For Cs2SnI4BrCl (I4mm), we search for the biaxial strain in the (001) plane that gives a minimum direct gap of 1.093 eV within 0.020 eV. The calculations use HSE03 in VASP. For the structures, we rely on a prior relaxation with r2SCAN. Calculations are possible at -1.5, 0, +1.5 and +3 % and at no intermediate or further settings.

Our first run uses +3 % and returns 1.367 eV. A first result above the target at the outermost setting leaves only one direction open. The search therefore turns to 0 % and finds 1.106 eV. This lies within the tolerance of the target, so the search ends.